This section shows how to search a set of 8 films that contain palladium for an electron affinity of 0.9 eV, within 0.1 eV. The electron affinity of each candidate is calculated in turn with r2SCAN in the unnamed plane-wave code. The table below lists the mean nearest-neighbour distance of each candidate, as known from earlier calculations.

```
candidate     crystal structure    film  mean nearest-neighbour distance (Å)
Ba2PdO3(100)               Immm   3.9 Å                                 2.20
PdAsSe(110)               P2_13   4.3 Å                                 2.40
TiPdSi2(010)             Pmc2_1   4.8 Å                                 2.43
Li2PdO2(010)               Immm   7.6 Å                                 1.92
CaPdBN(100)              P4/nmm   9.3 Å                                 1.83
ThPdSn(110)        half-Heusler  14.2 Å                                 2.85
ScPdSb(110)        half-Heusler   4.4 Å                                 2.58
PdSe2(001)                 Pa-3   6.3 Å                                 2.47
```

Within films that contain palladium, earlier results show that the electron affinity is mostly larger when the mean nearest-neighbour distance is larger. This observation guides the choice that follows. The first candidate is ThPdSn(110), with a calculated electron affinity of 3.4 eV. Since the value is too high, the next candidate should have a smaller mean nearest-neighbour distance. We take Ba2PdO3(100) (2.20 Å) and find 0.9 eV. Since the value lies within the tolerance, this is the crystal we set out to find. In total the search required two runs.